For YScAlInN4 (Cm), the strain along [001] under uniaxial stress is sought at which the volume per atom equals 12.19 Å³ within a tolerance of 0.02 Å³. The volume per atom is calculated with PET-MAD-S 1.6 using UPET 0.3.1. Calculations are available only at -2.4, -1.2, 0, +1.2 and +2.4 %.

At +1.2 %, the starting point, the calculation gives 12.11 Å³. The value obtained so far is too low. Since stretching a crystal usually gives it more volume, the next setting is +2.4 %, which gives 12.19 Å³. With this result inside the tolerance, the search is complete after two runs.